### Search among crystals that contain hydrogen for a target Debye temperature

Among 11 crystals that contain hydrogen, one with a Debye temperature of 425 K (tolerance 20 K) is sought. Each candidate is calculated in turn at the MACE-MPA-0 level in MACE 0.3.16.

Known values of the mean atomic mass for all candidates are given in the following table.

<table>
<tr><th>candidate</th><th>structure</th><th>mean atomic mass (u)</th></tr>
<tr><td>CrH2</td><td>fluorite</td><td>18.0</td></tr>
<tr><td>Ca2MgAs2H4O10</td><td>P-1</td><td>22.0</td></tr>
<tr><td>CdSiH2O4</td><td>Pm</td><td>25.8</td></tr>
<tr><td>VH2</td><td>fluorite</td><td>17.7</td></tr>
<tr><td>CdGeH2O4</td><td>Pm</td><td>31.4</td></tr>
<tr><td>LiCuH2</td><td>I-42d</td><td>18.1</td></tr>
<tr><td>TbH2</td><td>fluorite</td><td>53.6</td></tr>
<tr><td>K2Na2HCl3</td><td>I4/mmm</td><td>28.9</td></tr>
<tr><td>NbH2</td><td>fluorite</td><td>31.6</td></tr>
<tr><td>ZrSnH4</td><td>R-3m</td><td>35.7</td></tr>
<tr><td>BaH2</td><td>Pnma</td><td>46.4</td></tr>
</table>

Among crystals that contain hydrogen, a higher mean atomic mass has mostly been found together with a lower Debye temperature in earlier results. This trend is used to select candidates.

The first candidate is CdGeH2O4. Its Debye temperature comes out as 498 K. Above target. Next is NbH2, with a higher mean atomic mass (31.6 u). Result: 496 K. Too high. Moving to a higher mean atomic mass, the next run is ZrSnH4 (mean atomic mass 35.7 u), with a result of 423 K. The result matches the target, which identifies this crystal as the one sought and ends the search.